**Progress on a search of crystals that contain beryllium by elastic constant C44**

Among 12 crystals that contain beryllium, we want one with an elastic constant C44 of 27 GPa, accepting a deviation of up to 2 GPa. The candidates are run one by one with PET-OMAD-S in UPET.

The table below lists the mean nearest-neighbour distance of each candidate, taken from earlier calculations.

\begin{tabular}{lrr}
\hline
candidate & structure & mean nearest-neighbour distance (Å) \\
\hline
Be2Pb2As3P & R3m & 2.3815 \\
Be3Cd3Se5S & P3m1 & 2.3211 \\
Zn2BeSe3 & I-4m2 & 2.3428 \\
Be5CdTe3S3 & P3m1 & 2.2454 \\
MgZnBeTe3 & P3m1 & 2.5557 \\
Be5CdSe6 & P3m1 & 2.2503 \\
MgBeCdS3 & P3m1 & 2.2845 \\
K2Be2AsP & P-6m2 & 2.5725 \\
BeCd2Te2S & I-4m2 & 2.5025 \\
ZnBe5 & P6/mmm & 2.1852 \\
ZnBeGeSnP4 & I-4 & 2.2531 \\
Be3Cd3Se2S4 & P3m1 & 2.2566 \\
\hline
\end{tabular}

We let earlier results guide the search. For crystals that contain beryllium, those with a larger mean nearest-neighbour distance have mostly shown a lower elastic constant C44. For the first candidate, Zn2BeSe3, the result is 43 GPa. The target lies lower, so we went to a crystal with a larger mean nearest-neighbour distance: BeCd2Te2S, at 2.5025 Å, which gives 27 GPa. That matches the target of 27 GPa within the tolerance, and the search ends after two runs.